# Finding the right thickness of a film with (010) faces for a target minimum direct gap of ZnGeN2 (Pna2_1)

Using LAK in VASP, we search for the thickness of a film with (010) faces that gives ZnGeN2 (Pna2_1) a minimum direct gap of 2.193 eV, within a tolerance of 0.004 eV. The crystal structures had been relaxed beforehand, using PBEsol. Only the settings 6.4, 9.6, 12.8 and 16 Å can actually be computed here.

The first run, at 9.6 Å, gives 2.163 eV. This lies below the target. To see which way the value moves, we run at 6.4 Å as well and get 2.145 eV. Wrong direction. Going to the other side, at 12.8 Å, we get 2.192 eV. That is within the tolerance, so the search ends here after three runs.